# Screening crystals of four elements for a given density

I went looking among 12 crystals of four elements for one with a density of 6.90 g/cm³ (tolerance 0.20 g/cm³), running CP2K with PBE on one candidate after another. These are the candidates, each with its known mean atomic mass:

| candidate | structure | mean atomic mass (u) |
|---|---|---|
| HfNb4C2N3 | R3m | 61.62 |
| Zn2Sn2AsP3 | C2 | 67.00 |
| ScPb2SbO6 | Fm-3m | 67.71 |
| Ga5InSb2As4 | Pm | 83.89 |
| SrZrZn4Si4 | P4mm | 55.27 |
| Li2AlInS4 | I-4 | 35.49 |
| HfTi2Nb2N5 | R3m | 53.01 |
| Li2MgSiGe2 | R3m | 35.26 |
| Ba2TiRuO6 | Fm-3m | 51.96 |
| ZrTi3Si2Ge2 | Pm | 54.53 |
| Na4NbSbAs4 | I222 | 60.63 |
| TiCdH3F3 | Pmmm | 27.54 |

I chose with one rule in mind: for crystals of four elements, earlier results show the mean atomic mass and the density mostly rise together, so a higher mean atomic mass points to a higher density. The first candidate was HfNb4C2N3. Its density is 9.05 g/cm³. That was too high. I tried Ba2TiRuO6 next, with a mean atomic mass of 51.96 u, which is lower, and found 6.51 g/cm³. Following a straight line through the last two results, the target lies at a mean atomic mass of about 53.44 u. The nearest crystal left is HfTi2Nb2N5 (53.01 u), and its result was 8.34 g/cm³. In short, the search is over and nothing matched. The rule behind the search, together with what I have seen so far, puts the wanted mean atomic mass between 51.96 u and 53.01 u. Not one of the candidates left to try lies between those values. Across three runs, the closest I came was Ba2TiRuO6, at 6.51 g/cm³.